### Reaching a target mean nearest-neighbour distance in AgAuBr2 (P3m1) by varying the pressure

The question: at which pressure does the mean nearest-neighbour distance of AgAuBr2 (P3m1) reach 2.7388 Å, within 0.0020 Å? Calculations with PET-MAD-S 1.6+D3(BJ) in UPET answer it. Only the settings 0, 0.5, 1, 1.5 and 2 GPa are open to us.

At 1 GPa, the first run yields 2.7328 Å. At this point the value is too low. A known fact helps here: pressure usually brings the atoms closer together. It points the search toward 0 GPa. The value for 0 GPa is 2.7537 Å. Draw a straight line through the last two results. It meets the target near 0.71 GPa. We run the nearest setting, 0.5 GPa, and get 2.7428 Å. 0.5 GPa and 1 GPa are neighbouring settings. The target of 2.7388 Å lies between their results. Neither result is within the tolerance. The closest run is 0.5 GPa, at 2.7428 Å. A straight line between the two results reaches the target at about 0.70 GPa.